Screening point defects in crystals that contain sulfur by change in volume per atom

Using GPAW 26.7.0 at the PBE+D3(BJ) level, we looked for a crystal among 10 point defects in crystals that contain sulfur whose change in volume per atom is 2.012 %, within 0.200 %, one calculation at a time. The table gives the distance to the site's neighbours of each candidate, taken from earlier calculations.

```
candidate   crystal structure                                                                 defect  mean distance to neighbours (Å)
In4Se3S                  P3m1                                                               16.7% Bi                           2.9947
GaS                  P6_3/mmc  Cd-doped, −2.25% biaxial strain in the (0001) plane, cell of 32 atoms                           2.4914
PtSn2Se5S                  Cm                                                                 20% As                           2.6561
NbWS4                   P-6m2                                                               6.25% Sb                           2.9256
GaIn3Se3S                P3m1                                             Sb-doped, cell of 32 atoms                           2.6113
HfSnS4                   P3m1                                                                  25% P                           2.6874
Ga2In2Se3S               P3m1                                             Br-doped, cell of 32 atoms                           2.7846
NbMoS4                  P-6m2                                                                 25% Bi                           2.9955
W3MoSe4S4                P3m1                                             Bi-doped, cell of 36 atoms                           2.8864
SnS2                CdI2 type                                             Hf-doped, cell of 27 atoms                           2.5683
```

Earlier results for point defects in crystals that contain sulfur suggest that the change in volume per atom is mostly larger where the distance to the site's neighbours is larger, and the search uses this as a guide.

The search starts with NbMoS4 with 25% Bi, giving 7.946 %. The result is above the target, so we moved to PtSn2Se5S with 20% As, whose distance to the site's neighbours is smaller at 2.6561 Å. It gives -5.815 %. A straight line through the last two results puts the target at a distance to the site's neighbours of about 2.8491 Å. Of those left, Bi-doped W3MoSe4S4 comes nearest (2.8864 Å), and it gives 2.137 %. This is the crystal sought, so the search ends here.